The aim is to find which of 15 crystals of space group R-3 that contain oxygen has a minimum direct gap of 6.1 eV, to within 0.1 eV. The minimum direct gap is calculated for one candidate at a time with HSE06@PBE in GPAW. All structures used here had previously been relaxed with r2SCAN.

Each candidate's mean atomic mass is available beforehand and is given in the table.

```
candidate   mean atomic mass (u)
SnPbB2O6                      44
Li2MoGeO6                     28
ZnCdC2O6                      30
NaSbO3                        39
GaInO3                        47
CaZnC2O6                      23
LiSbO3                        35
RbSn2P3O12                    34
LuSbO3                        69
HfTeH2O6                      40
Y3AlO6                        39
LuInO3                        68
BiSbO3                        76
AgNbO3                        50
AlInO3                        38
```

Among crystals of space group R-3 that contain oxygen, a higher mean atomic mass has mostly gone with a smaller minimum direct gap in earlier results. The search uses this to pick the next candidate.

1. First, HfTeH2O6 is calculated: 4.9 eV.
2. Since this lies below the target, the next candidate is CaZnC2O6, with a lower mean atomic mass of 23 u. It gives 7.1 eV.
3. Drawing a straight line through the two latest results gives a mean atomic mass of about 31 u. ZnCdC2O6, with 30 u, is the nearest of those remaining and gives 6.1 eV.

The search is complete after three runs, as this is the crystal sought.